Which of 12 crystals of space group P-6m2 has an elastic constant C33 of 629.87 GPa, within 20.00 GPa? We calculate the elastic constant C33 with PBEsol in VASP, one candidate at a time.

The table below lists the mean nearest-neighbour distance for each candidate, taken from earlier calculations.

| candidate | mean nearest-neighbour distance (Å) |
|---|---|
| LaYBe3As4 | 2.349 |
| Zr4AlSiN2 | 2.408 |
| KZrPBr2 | 2.727 |
| Zr2Mo3N5 | 2.186 |
| KTiPBr2 | 2.621 |
| KHfPBr2 | 2.706 |
| RbTiPBr2 | 2.647 |
| LaLuO3 | 2.289 |
| SrAlSn | 2.935 |
| HfTaAlC | 2.375 |
| HfVN2 | 2.121 |
| Cu3Ag3Sn2 | 2.770 |

To choose the next candidate, we use a trend seen in earlier results for crystals of space group P-6m2: those with a larger mean nearest-neighbour distance mostly have a lower elastic constant C33.

1. For HfTaAlC, our first candidate, the calculation gives 292.08 GPa.
2. Too low. Next is HfVN2, whose mean nearest-neighbour distance is smaller, at 2.121 Å. Its result is 631.67 GPa.

We are within the tolerance now, so the search stops here with this crystal after two runs.